# Worked example: searching crystals that contain ruthenium for a given formation energy

Among 13 crystals that contain ruthenium, we search for one with a formation energy of -0.2946 eV/atom within 0.0400 eV/atom, calculating each candidate separately with PBEsol in VASP 6.6.1. Here are the candidates together with their mean nearest-neighbour distance, taken from earlier calculations.

```
candidate      structure  mean nearest-neighbour distance (Å)
TiRu2           I4_1/amd                               2.6155
CoCuPtRu            P4mm                               2.5457
Al8CoNiPt2Ru4     I4/mmm                               2.5547
BaRu2P2           I4/mmm                               2.5223
NiPt2Ru           P4/mmm                               2.6705
IrRu3Si4              Pm                               2.4288
LaRuSi3             I4mm                               2.5045
Ti4NbRuC3N3           Pm                               2.0924
FeRu2Pb          Heusler                               2.7031
HfNbRuN3            P3m1                               2.1638
Co2IrRu           P4/mmm                               2.5530
TiAlAgRu           I-4m2                               2.6400
HfTiRu2N2             Pm                               2.0618
```

For crystals that contain ruthenium, a larger mean nearest-neighbour distance mostly goes with a higher formation energy, as earlier results show. We use this to choose. We begin with HfTiRu2N2 and obtain -0.7071 eV/atom. To bring the value up, the next candidate has a larger mean nearest-neighbour distance: HfNbRuN3 (2.1638 Å). It returns -0.9384 eV/atom. For HfNbRuN3, the outcome runs against the tendency, so mean nearest-neighbour distance does not account for everything. The search goes on. To bring the value up, the next candidate has a larger mean nearest-neighbour distance: IrRu3Si4 (2.4288 Å). It returns -0.6648 eV/atom. As the value falls short of the target, the next candidate should have a larger mean nearest-neighbour distance. This is TiRu2, at 2.6155 Å, which gives -0.2589 eV/atom. Since this crystal meets the target, the search is complete after four runs.